## Tuning the share of Sn replaced by Ti to reach a chosen maximum zone-centre vibration frequency in SnO2 (rutile)

Which share of Sn replaced by Ti brings the maximum zone-centre vibration frequency of SnO2 (rutile) to 780.48 cm⁻¹? We accept anything within 2.00 cm⁻¹. To find out, we run r2SCAN in the unnamed plane-wave code. The catch is that runs exist for 0, 25, 50, 75 and 100 % and for nothing in between.

At 75 %, the first run gives 795.50 cm⁻¹.

The result is too high. We need a second point to see the trend. At 50 % we get 780.42 cm⁻¹.

This meets the target 780.48 cm⁻¹ within the tolerance. No more runs are needed.

Exactly 780.48 cm⁻¹ would lie near 50.1 %. That follows from interpolating between the runs.